Searching crystals of space group I-4m2 that contain carbon for a wanted Young's modulus

Here we have 11 crystals of space group I-4m2 that contain carbon, and we look for one with a Young's modulus of 191.4 GPa, within 9.0 GPa. The Young's modulus is calculated for one candidate at a time with PBEsol in VASP 6.6.1.

Here is the volume per atom for each candidate, as found in earlier calculations:

```json
[
  {"candidate": "Si4SnC5", "volume per atom (Å³)": 11.4},
  {"candidate": "Si5C", "volume per atom (Å³)": 16.4},
  {"candidate": "Si2PbC3", "volume per atom (Å³)": 12.5},
  {"candidate": "VWC", "volume per atom (Å³)": 11.6},
  {"candidate": "Ge5C", "volume per atom (Å³)": 18.8},
  {"candidate": "TaSi2C3", "volume per atom (Å³)": 11.6},
  {"candidate": "Si2C", "volume per atom (Å³)": 12.9},
  {"candidate": "WMoC", "volume per atom (Å³)": 12.2},
  {"candidate": "TiSi2C3", "volume per atom (Å³)": 11.2},
  {"candidate": "Si2SnC3", "volume per atom (Å³)": 12.0},
  {"candidate": "Si2GeC3", "volume per atom (Å³)": 10.8}
]
```

For crystals of space group I-4m2 that contain carbon, a larger volume per atom mostly goes with a lower Young's modulus, as earlier results show. That helps us decide which candidate to try.

The first candidate is Si4SnC5, which gives 369.7 GPa.

That is too high, so next we try a crystal with a larger volume per atom: Si5C, whose volume per atom is 16.4 Å³. It gives 172.9 GPa.

Too low. So we look for a smaller volume per atom and choose Si2C, at 12.9 Å³. Its result is 187.0 GPa.

We have found our crystal, so the search is finished.